8 crystals that contain bismuth. Looking for an elastic constant C13 of 52.5 GPa (within 0.5 GPa). One calculation per candidate, r2SCAN+rVV10 in the unnamed code. Mean nearest-neighbour distance of the candidates, from earlier calculations:

```
candidate,mean nearest-neighbour distance (Å)
Bi5AsTe3Se3 (P3m1),2.979
LaBiTe2O (P4/nmm),2.730
InGe2BiS5 (P3m1),2.597
SrBi2O6 (P-31m),2.157
Bi5SbTe3Se3 (P3m1),3.009
LaBiI2O2 (P4mm),2.715
Bi5Sb3 (R3m),3.002
Bi2Te2Se (R-3m),3.053
```

Among crystals that contain bismuth, earlier results link a larger mean nearest-neighbour distance to a lower elastic constant C13 in most cases. The choice follows this.

Bi5AsTe3Se3 first. Result: 24.0 GPa. This is below the target, so a crystal with a smaller mean nearest-neighbour distance is next: SrBi2O6, with 2.157 Å. It gives 52.7 GPa. This is the crystal we were looking for. The search ends.